**Selecting among crystals that contain lithium by their Fermi velocities**

Which of 12 crystals that contain lithium reaches a Fermi velocity of 1.7 ×10⁵ m/s within 0.3 ×10⁵ m/s? I address this with PBEsol calculations in FLEUR, one candidate after another. The structures used here had been relaxed beforehand with r2SCAN, a different method. Each candidate's mean atomic mass is known in advance, as listed in the following table.

```
candidate	structure	mean atomic mass (u)
LiMoO2	R-3m	33.7
LiCdPtSn	F-43m	108.3
LiNiO2	R-3m	24.4
LiIn	Fd-3m	60.9
LiAg	CsCl type	57.4
Li2GaAu	F-43m	70.1
LiSc2Rh	Heusler	49.9
LiIr2Sn	Heusler	127.5
Li2AgSb	Heusler	60.9
LiNi2Sn	Heusler	60.8
Li2AuSn	F-43m	82.4
LiCdH2	P4/mmm	30.3
```

I guide the selection by a trend seen in earlier results for crystals that contain lithium: a higher mean atomic mass mostly comes with a higher Fermi velocity.

I begin with LiIn and find a Fermi velocity of 6.0 ×10⁵ m/s.

With the result above the target, I move to LiNiO2, whose mean atomic mass of 24.4 u is lower. The calculation gives 1.6 ×10⁵ m/s.

This crystal matches the target of 1.7 ×10⁵ m/s within the tolerance, so it is the one I was looking for. The search took two runs.